### Screening of crystals that contain calcium for a target product of resistivity and mean free path

This record covers a search among 13 crystals that contain calcium for a product of resistivity and mean free path of 17.9 ×10⁻¹⁶ Ω m² within 0.5 ×10⁻¹⁶ Ω m². The product of resistivity and mean free path of each candidate was calculated individually, using PBEsol in the unnamed code.

Values of volume per atom for all candidates, taken from previous calculations, were as follows.

<table>
<tr><th>candidate</th><th>structure</th><th>volume per atom (Å³)</th></tr>
<tr><td>CaCu5</td><td>P6/mmm</td><td>14.5</td></tr>
<tr><td>CaSi2</td><td>fluorite</td><td>23.0</td></tr>
<tr><td>CaPtO2</td><td>R-3m</td><td>14.6</td></tr>
<tr><td>CaSi2Ge2</td><td>P-3m1</td><td>20.7</td></tr>
<tr><td>CaSn</td><td>Cmcm</td><td>29.3</td></tr>
<tr><td>Ca3MgO</td><td>Pm-3m</td><td>23.8</td></tr>
<tr><td>CaNi2Si2</td><td>I4/mmm</td><td>14.9</td></tr>
<tr><td>CaZn3Ga</td><td>I4mm</td><td>18.3</td></tr>
<tr><td>CaNi2Ge2</td><td>I4/mmm</td><td>16.1</td></tr>
<tr><td>Ca3GeN</td><td>Pm-3m</td><td>21.5</td></tr>
<tr><td>CaAg2Ge2</td><td>I4/mmm</td><td>19.8</td></tr>
<tr><td>CaSn2Sb2</td><td>P-3m1</td><td>30.9</td></tr>
<tr><td>CaCu2Si2</td><td>I4/mmm</td><td>15.7</td></tr>
</table>

The choice was guided by earlier results for crystals that contain calcium, among which a larger volume per atom mostly went with a larger product of resistivity and mean free path.

The initial candidate, CaZn3Ga, yielded a product of resistivity and mean free path of 9.9 ×10⁻¹⁶ Ω m². With the result too low, the search moved to a larger volume per atom: Ca3MgO (23.8 Å³), which gave 17.3 ×10⁻¹⁶ Ω m². To bring the value up, a larger volume per atom was needed. CaSn, at 29.3 Å³, was calculated and returned 25.8 ×10⁻¹⁶ Ω m². Result: no crystal found. The rule used for the search, together with the results obtained, indicated a volume per atom between 23.8 Å³ and 29.3 Å³. None of the candidates not yet tried lay within those limits. The closest was Ca3MgO, at 17.3 ×10⁻¹⁶ Ω m². In total, three runs were made.